The aim here is to find the shear strain between [0001] and [1-100] at which the Fermi velocity of Ru (hcp) reaches 6.981 ×10⁵ m/s, within 0.008 ×10⁵ m/s. This is done with calculations using PBEsol in FLEUR. Calculations can only be carried out at the following settings: 0, +1.12, +2.25 and +3.38 %.

Starting at 0 %, the calculated value is 7.075 ×10⁵ m/s.

Since the first result was too high and it came from the setting at the very end of the range, the search had to move in the only direction left. This led to +1.12 %, which gave 7.038 ×10⁵ m/s.

The result is closer but still short of the target, so the next run is at +2.25 %, further in the same direction. It gives 6.985 ×10⁵ m/s.

This is within the tolerance of the target, so the search ends here.